Finding the pressure at which CuI (zinc blende) reaches a target entropy at 298 K

The question: at which pressure does the entropy at 298 K of CuI (zinc blende) reach 42.78 J/(K·mol of atoms), within 0.04 J/(K·mol of atoms)? We answer it with LDA calculations in VASP. Runs are possible only at 0, 0.5, 1 and 2 GPa.

At 1 GPa, the first run gives 42.58 J/(K·mol of atoms).

This is too low. One run does not show which way to go. So a second run is made at 0.5 GPa. It gives 42.80 J/(K·mol of atoms).

Close enough. The search stops after two runs.

To hit 42.78 J/(K·mol of atoms) exactly, the setting would be about 0.545 GPa. This is an interpolation between the runs.